A target minimum direct gap among crystals of space group P2_1

Calculations with HSE06@PBE in GPAW 26.7.0 are run on one candidate at a time to find which of 9 crystals of space group P2_1 has a minimum direct gap of 3.20 eV, within 0.20 eV. Structural relaxation was done in a separate, earlier step with r2SCAN, and the values here were computed on the resulting structures.

Each candidate's mean atomic mass was already known, and these values are collected below.

```json
[
  {"candidate": "Na2PHO4", "mean atomic mass (u)": 17.74},
  {"candidate": "LiAgGeS3", "mean atomic mass (u)": 47.27},
  {"candidate": "NaAgGeS3", "mean atomic mass (u)": 49.95},
  {"candidate": "WMoO6", "mean atomic mass (u)": 46.97},
  {"candidate": "AlPO4", "mean atomic mass (u)": 20.33},
  {"candidate": "ZnCd3Se4", "mean atomic mass (u)": 89.81},
  {"candidate": "Ru2SiGe", "mean atomic mass (u)": 75.71},
  {"candidate": "Zn2SiGeN4", "mean atomic mass (u)": 35.94},
  {"candidate": "KAgGeS3", "mean atomic mass (u)": 52.63}
]
```

The choice of candidates followed a trend seen in earlier results for crystals of space group P2_1, where a higher mean atomic mass mostly comes with a smaller minimum direct gap.

1. The search begins with Na2PHO4, and the calculation gives 6.90 eV.
2. The result is too high. A crystal with a higher mean atomic mass is chosen next, namely KAgGeS3, with 52.63 u, and the calculation gives 3.06 eV.

This crystal is the one that was looked for, and the search stopped here.